Screening mercury-doped crystals for a crystal with a given change in volume per atom

Which of 9 mercury-doped crystals has a change in volume per atom of 1.248 %, within 0.080 %? We answer this by calculating candidates one by one with PBE in Quantum ESPRESSO.

The table below lists the distance to the site's neighbours of each candidate, taken from earlier calculations.

```
candidate    crystal structure                      defect  mean distance to neighbours (Å)
Al4AsP3                   Amm2  Hg-doped, cell of 32 atoms                           2.5755
GaIn4Sb3As2                R3m  Hg-doped, cell of 30 atoms                           2.7456
MgCd2S3                 P6_3mc  Hg-doped, cell of 36 atoms                           2.5812
AlGaIn2O6                   R3  Hg-doped, cell of 40 atoms                           2.2861
LaIn5Ir                 P4/mmm  Hg-doped, cell of 28 atoms                           3.3426
MgCd                      Pmma  Hg-doped, cell of 32 atoms                           3.1297
CuAgBr2                    R3m  Hg-doped, cell of 28 atoms                           2.8917
Al2PN                     P3m1  Hg-doped, cell of 36 atoms                           2.4789
GaPt6Bi                 P4/mmm  Hg-doped, cell of 32 atoms                           2.8834
```

In earlier results for mercury-doped crystals, the distance to the site's neighbours and the change in volume per atom mostly move in opposite directions, those with a larger distance to the site's neighbours having a smaller change in volume per atom. We follow this trend in choosing.

A first calculation for Hg-doped MgCd2S3 yields a change in volume per atom of 0.159 %.

Being below the target, this points to a smaller distance to the site's neighbours, so we try Hg-doped Al2PN at 2.4789 Å. It yields 1.794 %.

The last two results, taken along a straight line, point to a distance to the site's neighbours of about 2.5131 Å. Among those left, Hg-doped Al4AsP3 with 2.5755 Å is nearest, and it gives 1.246 %.

The result agrees with 1.248 % within the tolerance, so this is the crystal that was sought.